Among 9 crystals that contain palladium, which one has a volume per atom close to 14.43 Å³? We accept anything within 0.50 Å³. Each run is a PBE calculation in CP2K. Each candidate comes with a known mean atomic mass. The table shows these values.

```json
[
  {"candidate": "Pd4TeS7 (R3)", "mean atomic mass (u)": 65},
  {"candidate": "YPd3I2N2 (Cc)", "mean atomic mass (u)": 86},
  {"candidate": "NaLiPdH4 (I-4m2)", "mean atomic mass (u)": 20},
  {"candidate": "LiIn2Pd (Heusler)", "mean atomic mass (u)": 86},
  {"candidate": "Co2PdSi6 (P-3m1)", "mean atomic mass (u)": 44},
  {"candidate": "YPd2Si2 (I4/mmm)", "mean atomic mass (u)": 72},
  {"candidate": "BaPd2Bi2 (P4/mmm)", "mean atomic mass (u)": 154},
  {"candidate": "AlPd (CsCl type)", "mean atomic mass (u)": 67},
  {"candidate": "Ag2PdH4 (I4/mmm)", "mean atomic mass (u)": 47}
]
```

For crystals that contain palladium, a higher mean atomic mass mostly goes with a larger volume per atom. That is what earlier results show. So it guides which candidate we pick.

Take BaPd2Bi2 first. It gives 29.19 Å³.

Too high. We move to AlPd, whose mean atomic mass is lower at 67 u. That gives 14.66 Å³.

That is close enough to the target. This crystal is the one, and it took two runs to find.